This search targets a volume per atom of 14.42 Å³, within 0.07 Å³, for AlCuAg2 (P4/mmm). The variable is the pressure, and PBEsol calculations in VASP 6.6.1 supply each value. Runs are available at 0, 4, 8 and 16 GPa and at no other settings.

At 16 GPa, the first calculation yields 13.46 Å³. The current result is too low, and pressure lowers the volume per atom. The next run therefore uses 4 GPa and yields 14.42 Å³. The value now falls within the tolerance, which ends the search after two runs.